## Step by step: matching a target volume per atom among crystals of space group Pmm2

Which of these 9 crystals of space group Pmm2 has a volume per atom of 15.7 Å³, to within 0.2 Å³? To find out, we calculate the volume per atom for one candidate at a time, using PBE in SIESTA. The table below lists the mean atomic mass of each candidate, which is already known:

| candidate | mean atomic mass (u) |
|---|---|
| W5MoN6 | 91.60 |
| Cd3Pt3Ge2 | 133.47 |
| Ba2TiSnO6 | 53.72 |
| Ti3WSi2Ge2 | 66.11 |
| InCuAg2 | 98.53 |
| InCdAg2 | 110.74 |
| BaZrSnPbO6 | 65.05 |
| ZrTa3Si4 | 93.30 |
| Cu3BiP | 86.12 |

Earlier results for crystals of space group Pmm2 show that those with a higher mean atomic mass mostly have a larger volume per atom as well. We can use this to guide our choice among the candidates. We start with Cd3Pt3Ge2, whose volume per atom comes out as 18.9 Å³. Since the value exceeds the target, the next candidate should have a lower mean atomic mass. The calculation for InCdAg2, whose mean atomic mass is 110.74 u, gives 20.2 Å³. The result for InCdAg2 moved away from the target, against the rule of thumb. So the mean atomic mass is not all that matters here. We continue the search. Since the value exceeds the target, the next candidate should have a lower mean atomic mass. The calculation for Ti3WSi2Ge2, whose mean atomic mass is 66.11 u, gives 15.7 Å³. We can stop here: this crystal meets the target of 15.7 Å³.